For Ag5Br4F (I4/mmm), we search for the pressure that gives a density of 6.5 g/cm³ within 0.1 g/cm³, using PBEsol in VASP 6.6.1. Runs exist only at the following settings: 0, 1.5, 3 and 6 GPa.

At 6 GPa, the first calculation yields 7.1 g/cm³.

The value so far is too high. Since pressure raises the density, the search moves to 3 GPa, which gives 6.8 g/cm³.

From a linear estimate through the last two points, the target lies near 0.0 GPa. We take 0 GPa, the nearest setting, and get 6.5 g/cm³.

With this result inside the tolerance, the search is complete.